Screening crystals that contain gallium for a wanted band gap

Among 10 crystals that contain gallium, one with a band gap of 1.6 eV (tolerance 0.1 eV) is sought. Each candidate is calculated in turn with GLLB-SC in GPAW 26.7.0. Before these calculations, the structures were relaxed using LDA.

Candidates with their known mean atomic mass:

| candidate | mean atomic mass (u) |
|---|---|
| AlGa2P3 (P3m1) | 43.23 |
| Al2GaP3 (P3m1) | 36.10 |
| Al3GaSbAs3 (Cm) | 62.15 |
| GaAlP2 (P3m1) | 39.66 |
| GaP (zinc blende) | 50.35 |
| Ga3InO6 (R3) | 42.00 |
| AlGa3Sb4 (Amm2) | 90.40 |
| GaInN2 (Pmn2_1) | 53.14 |
| GaAlN2 (P3m1) | 31.18 |
| GaAlAs2 (Pmc2_1) | 61.64 |

For crystals that contain gallium, earlier results link a higher mean atomic mass mostly to a smaller band gap. The next candidate is picked accordingly. First: Al2GaP3, giving 2.6 eV. The result is too high. GaP, with the higher mean atomic mass of 50.35 u, follows and gives 2.5 eV. To come down, the search turns to a higher mean atomic mass: Al3GaSbAs3 (mean atomic mass 62.15 u) yields 1.6 eV. So this crystal is the one sought.